### Crystals of three elements: search for a given maximum zone-centre phonon frequency without LO shift

To find which of 12 crystals of three elements reaches a maximum zone-centre phonon frequency without LO shift of 308.6 cm⁻¹ within 30.0 cm⁻¹, we ran PET-OMat-S calculations in UPET 0.3.1, one candidate at a time. Values of volume per atom for all candidates were available from earlier calculations:

| candidate | volume per atom (Å³) |
|---|---|
| Co4SiGe7 (C2) | 14.4 |
| Si2GeO6 (C2) | 13.6 |
| LiIn2Ru (Heusler) | 17.4 |
| ErNbO4 (I-4m2) | 14.9 |
| GaIn2P3 (Imm2) | 24.5 |
| CuAg3Cl4 (P-43m) | 25.4 |
| InCu2Ag3 (P-6m2) | 17.0 |
| MgBe2N2 (P-3m1) | 7.7 |
| In2Ni3Bi2 (C2/m) | 20.0 |
| NiPdSi2 (P4mm) | 13.0 |
| TiPdSi2 (Pmmm) | 14.3 |
| Nb3Si3C5 (Cm) | 10.9 |

We used a trend from earlier results for crystals of three elements: those with a larger volume per atom mostly have a lower maximum zone-centre phonon frequency without LO shift.

The first candidate was TiPdSi2, and its maximum zone-centre phonon frequency without LO shift came out as 345.1 cm⁻¹.

The value was above the target. We moved to a larger volume per atom and took ErNbO4 (14.9 Å³), which gave 661.8 cm⁻¹.

This went the wrong way for ErNbO4, contrary to the rule of thumb. Clearly the volume per atom did not account for everything, and the search continued. Since the result was too high, we chose In2Ni3Bi2, with a larger volume per atom (20.0 Å³). Its result was 186.7 cm⁻¹.

A linear estimate gave about 18.7 Å³ for the volume per atom. The closest candidate left was LiIn2Ru, with 17.4 Å³, and it came out at 322.8 cm⁻¹.

This was the crystal we were looking for, so the search ended after four runs.